**Solution: choosing among point defects in crystals that contain carbon by maximum gap near the Fermi level**

Using r2SCAN in VASP, we calculate the maximum gap near the Fermi level of 11 point defects in crystals that contain carbon one by one until we find a maximum gap near the Fermi level of 0.7 eV within 0.1 eV.

The table below lists the distance to the site's neighbours for each candidate, taken from earlier calculations.

\begin{tabular}{lrrr}
\hline
candidate & crystal structure & defect & mean distance to neighbours (Å) \\
\hline
Si5SnC6 & Cm & Ge-doped, cell of 36 atoms & 2.0018 \\
CaC2 & C2/c & 25\% N & 1.2182 \\
Si4SnC5 & R3m & P-doped, cell of 40 atoms & 2.1923 \\
TiSi4C5 & Cm & B-doped, cell of 30 atoms & 1.7515 \\
CdCN2 & R-3m & 25\% Ga & 2.2528 \\
GeC7 & P-43m & B-doped, cell of 64 atoms & 1.6072 \\
SiC2N4 & Pn-3m & Ga-doped, cell of 56 atoms & 1.8539 \\
Si6GeC5 & P31m & 5.56\% Bi & 2.3125 \\
HfSiC2 & R3m & Ga-doped, cell of 28 atoms & 2.1460 \\
SnC & P6\_3mc & 6.25\% N & 2.2042 \\
SiC & zinc blende & Mg-doped, cell of 54 atoms & 2.0969 \\
\hline
\end{tabular}

Earlier results for point defects in crystals that contain carbon show that those with a larger distance to the site's neighbours mostly have a smaller maximum gap near the Fermi level. We use this to decide which candidate to try next.

1. For Ga-doped HfSiC2, the first crystal we calculate, the maximum gap near the Fermi level is 1.6 eV.
2. The value exceeds the target, so Si6GeC5 with 5.56% Bi, with a larger distance to the site's neighbours of 2.3125 Å, comes next and gives 0.6 eV.

This crystal matches the target of 0.7 eV, and the search ends after two runs.